# Which of the crystals that contain nitrogen has the required mean nearest-neighbour distance

We searched 16 crystals that contain nitrogen for a mean nearest-neighbour distance of 1.52 Å (tolerance 0.03 Å), calculating one candidate after another with AM05 in Quantum ESPRESSO 7.5.

The table lists the known mean atomic mass of every candidate.

```
candidate,mean atomic mass (u)
ZrHf2C2N (P3m1),81.04
Sc2AlN3 (P-3m1),26.49
YGaN2 (P-4m2),46.66
LaN (P6_3/mmc),76.46
TaN (NiAs type),97.48
CaCN2 (R-3m),20.03
TiSiN2O (P2_1),23.99
ZrSiCN (P4/mmm),36.33
TiNbN2 (P-6m2),42.20
ScN (rock salt),29.48
HfTa2CN2 (P3m1),96.74
HfN (NiAs type),96.25
ZrN (rock salt),52.62
YInN2 (P4/mmm),57.94
Ta4N (Pm-3m),147.56
ScN (P6_3/mmc),29.48
```

The choice is guided by earlier results for crystals that contain nitrogen: in these, a higher mean atomic mass usually comes with a larger mean nearest-neighbour distance.

1. First up is ZrHf2C2N: its mean nearest-neighbour distance comes out at 2.28 Å.
2. The result is above the target, so we moved to TiSiN2O, whose mean atomic mass is lower at 23.99 u. It gives 1.72 Å.
3. Too high. A lower mean atomic mass should help, so CaCN2 (20.03 u) comes next, giving 1.54 Å.

This meets the target of 1.52 Å, so it is the crystal in question.